Using RPBE in SIESTA, runs at several settings of the strain along [001] under uniaxial stress are made until the band gap of LaYAl2O6 (I-42m) lies within 0.01 eV of 3.85 eV. All calculations start from structures relaxed with PBEsol. The available settings are limited to -1, -0.5, 0, +0.5 and +1 %.

The first run, at -0.5 %, gives 3.81 eV. Being below the target, this result alone does not show which way to move. A run at 0 % gives 3.77 eV. A straight line through the last two runs reaches the target at about -1.00 %. The nearest available setting is -1 %, which gives 3.85 eV. The result lies within the tolerance, so the search stops here.

The table below lists all runs described above, in the order in which they were performed.

| strain (%) | band gap (eV) |
|---|---|
| -0.5 | 3.81 |
| 0 | 3.77 |
| -1 | 3.85 |